Out of 12 crystals of space group P4/mmm, which one has a formation energy of -3.661 eV/atom (within 0.100 eV/atom)? To find out, we calculated the formation energy for the candidates one after the other, using PBE in VASP 6.6.1.

The known mean atomic mass values of the candidates are these:

\begin{tabular}{lr}
\hline
candidate & mean atomic mass (u) \\
\hline
CaMgF4 & 23.4 \\
ScFe2CuS4 & 43.6 \\
MgSn3Pb2S6 & 82.3 \\
Ga2Au & 112.1 \\
K2SnPbCl6 & 61.7 \\
PrLuSn6 & 128.5 \\
CoAu & 128.0 \\
InAg6Sn & 110.1 \\
TiWC2 & 63.9 \\
CsYV2O6 & 42.0 \\
Ga2Fe & 65.1 \\
Ti8Mn2NiCu & 51.3 \\
\hline
\end{tabular}

For crystals of space group P4/mmm, a higher mean atomic mass usually goes along with a higher formation energy, based on earlier results. This helped us choose the next candidate. For Ga2Fe, our first candidate, we get a formation energy of -0.105 eV/atom. Since this is too high, the next candidate should have a lower mean atomic mass. We chose CaMgF4 (23.4 u) and got -3.613 eV/atom. So this is the crystal we were looking for.